Films that contain gallium: locating a crystal with a chosen electron affinity

The goal is an electron affinity of 4.358 eV, within 0.060 eV. We test 10 films that contain gallium one by one, using PBE in CP2K.

The band gap of the candidates, from earlier calculations, is listed below.

```
candidate,crystal structure,film,band gap (eV)
GaBiO3(001),C2/m,6.9 Å,2.253
YAl2GaO6(0001),–,"9 Å, Y at the surface",1.473
LiGaSe2(11-20),R3m,16.2 Å,0.674
Al3GaO6(100),–,"12 Å, Ga at the surface",3.582
GaSe(11-20),NiAs type,7.7 Å,0.639
AlGaSe3(010),Cc,6.8 Å,1.498
GaAlAs2(11-20),R3m,4.1 Å,1.762
Ga2AsN(11-20),R3m,7.1 Å,0.483
Al3Ga2Sb5(11-20),R3m,8.8 Å,0.755
Al2Ga5In3N10(11-20),–,"8 Å, Al at the surface",1.033
```

Earlier results for films that contain gallium show that a larger band gap mostly goes with a smaller electron affinity. This guides the choice.

The search begins with YAl2GaO6(0001), which gives 0.680 eV. Since this is too low, a crystal with a smaller band gap is taken next: Ga2AsN(11-20), with a band gap of 0.483 eV, which gives 4.424 eV. A straight line through the last two results puts the target at a band gap of about 0.500 eV. Of the remaining candidates, GaSe(11-20) comes nearest, at 0.639 eV. It gives 4.342 eV. It meets the target within the tolerance. The search ends after three runs.